Among 13 crystals that contain platinum, we look for a product of resistivity and mean free path of 18.671 ×10⁻¹⁶ Ω m² within 0.600 ×10⁻¹⁶ Ω m². Candidates are run one after another with PBEsol in VASP. The table below lists the Fermi velocity for each candidate, as known from earlier calculations.

| candidate | structure | mean Fermi velocity (×10⁵ m/s) |
|---|---|---|
| FePt | P4/mmm | 5.072 |
| Cu2Pt | I4/mmm | 8.010 |
| BaCdPt | P-6m2 | 5.655 |
| CuPtMo2 | Pmm2 | 3.750 |
| Ti2AlPt | I4/mmm | 3.355 |
| Pt3Rh | Cmmm | 3.415 |
| Ag3Pt | Pmmm | 7.780 |
| FeNi2Pt | P2/m | 2.807 |
| CoNiPt | P3m1 | 3.314 |
| Pt3Ru | Cu3Au type | 3.398 |
| InAgPt2 | P4/mmm | 5.945 |
| AlCuPt2 | I-4m2 | 6.584 |
| AgPt | R-3m | 8.374 |

The choice is guided by earlier results for crystals that contain platinum: where the Fermi velocity is higher, the product of resistivity and mean free path is mostly larger as well. The first candidate is CuPtMo2, with a product of resistivity and mean free path of 11.725 ×10⁻¹⁶ Ω m². Since the result falls short, the next pick has a higher Fermi velocity: InAgPt2 at 5.945 ×10⁵ m/s, yielding 18.968 ×10⁻¹⁶ Ω m². That matches the target of 18.671 ×10⁻¹⁶ Ω m², and the search among crystals stops here.